At which biaxial strain in the (0001) plane does the volume per atom of GaAlN2 (P3m1) come to 11.30 Å³, within 0.02 Å³? We find out with SevenNet-l3i5 in SevenNet 0.13.0. Our data set gives results at -0.5, 0, +0.5 and +1 % only.

The first run, at 0 %, gives 11.17 Å³. Physics points the way here: stretching a crystal usually gives it more volume. With the value too low, we pick +1 %. The result is 11.33 Å³. The target lies between the results at 0 % and +1 %. So we try +0.5 %, between the two. It gives 11.25 Å³. We find no suitable setting. The target of 11.30 Å³ falls between the results for the neighbouring settings +0.5 % and +1 %. Both lie outside the tolerance. Of the two, +1 % comes closest with 11.33 Å³. Interpolating in a straight line, we estimate the target at about +0.81 %.